The question here is which biaxial strain in the (001) plane brings the strain normal to the plane of TiAl (P4/mmm) to −1.5 %, within 0.3 %. We answer it with optB88-vdW calculations in VASP 6.6.1. The choice is limited to the settings that can actually be calculated, namely -3, -1.5, +1.5 and +3 %.

The first run, at −3 %, gives 3.1 %. The value so far is too high. Since a crystal that is stretched in a plane usually gets thinner across it, the next setting to try is −1.5 %, which gives 1.6 %. A linear estimate from the last two runs points to about +1.6 %. The nearest setting we can use is +1.5 %, and it gives −1.6 %. This is close enough to the target of −1.5 %, and the search stops.